Locating a chosen change in volume per atom within carbon-doped crystals that contain nitrogen

I looked for a crystal among 12 carbon-doped crystals that contain nitrogen with a change in volume per atom of 1.04 %, within 0.05 %, calculating the change in volume per atom for one candidate at a time with PBEsol in GPAW.

The table below gives the distance to the site's neighbours of every candidate, taken from earlier calculations.

| candidate | crystal structure | defect | mean distance to neighbours (Å) |
|---|---|---|---|
| Zr3Si3N8 | R3 | C-doped, cell of 28 atoms | 2.12 |
| ScInN2 | P4/mmm | C-doped, cell of 32 atoms | 2.28 |
| Si2GeN4 | P2_1/m | C-doped, cell of 28 atoms | 1.85 |
| SiGe5N8 | F-43m | C-doped, cell of 28 atoms | 1.98 |
| MoN | P6_3mc | C-doped, cell of 32 atoms | 2.15 |
| TaNb2N3 | R32 | C-doped, −1% biaxial strain in the (0001) plane, cell of 24 atoms | 2.20 |
| Ge3N4 | Fd-3m | C-doped, cell of 28 atoms | 1.99 |
| Si3Ge3N8 | Pm | C-doped, cell of 28 atoms | 1.86 |
| AlN | rock salt | C-doped, cell of 32 atoms | 2.03 |
| HfN | rock salt | C-doped, cell of 32 atoms | 2.24 |
| ZrN | rock salt | C-doped, cell of 32 atoms | 2.27 |
| Si3N4 | I-43d | C-doped, cell of 28 atoms | 1.83 |

Among carbon-doped crystals that contain nitrogen, a larger distance to the site's neighbours has mostly gone with a smaller change in volume per atom in earlier results, and I chose candidates accordingly.

The first candidate is C-doped TaNb2N3, whose change in volume per atom comes out as -0.02 %.

Because this is too low, I picked C-doped Si3N4 next, with a smaller distance to the site's neighbours (1.83 Å). The calculation yields 1.18 %.

The last two results, joined by a straight line, point to a distance to the site's neighbours of about 1.87 Å. Among those left, C-doped Si3Ge3N8 is closest, at 1.86 Å. It yields 1.11 %.

Since the result exceeds the target, the next candidate has a larger distance to the site's neighbours. I took C-doped SiGe5N8 (1.98 Å) and obtained 1.02 %.

With this result, the crystal meets the target value 1.04 %, and no further candidates were needed.